The aim is to find the biaxial strain in its plane at which WMoTe4 (single layer) has a film height of 3.638 Å (tolerance 0.004 Å). Calculations were run with PBE in CP2K 2026.2. The available settings are limited to -1.6, -0.8, 0, +0.8 and +1.6 %.

Run 1 is at +1.6 % and gives 3.594 Å. An undershoot at the very first run, which used the outermost setting, leaves a single direction open. Moving one step in that direction, to +0.8 %, gives 3.615 Å.

A straight line through the last two runs reaches the target at about −0.08 %. The nearest available setting is 0 %, which gives 3.636 Å. The value is accepted, being within the tolerance, and the search ends.